I used optB88-vdW in VASP to find which of 8 crystals of space group P6_3/mmc reaches a minimum direct gap of 0.457 eV. The tolerance was 0.100 eV, and each run covered one candidate.

This table lists the known mean atomic mass of every candidate.

```json
[
  {"candidate": "BN", "mean atomic mass (u)": 12.41},
  {"candidate": "MoTe2", "mean atomic mass (u)": 117.05},
  {"candidate": "YAlO3", "mean atomic mass (u)": 32.78},
  {"candidate": "YN", "mean atomic mass (u)": 51.46},
  {"candidate": "MoS2", "mean atomic mass (u)": 53.36},
  {"candidate": "ScTlS2", "mean atomic mass (u)": 78.36},
  {"candidate": "LaN", "mean atomic mass (u)": 76.46},
  {"candidate": "AlCuO2", "mean atomic mass (u)": 30.63}
]
```

Earlier results tell us something about crystals of space group P6_3/mmc. When the mean atomic mass is higher, the minimum direct gap is mostly smaller. I relied on that.

I started with YN, which gives 1.016 eV. The result is above the target. I moved to a crystal with a higher mean atomic mass, LaN with 76.46 u. It comes out at 0.458 eV. So LaN fits, with a result of 0.458 eV. I needed two runs to get there.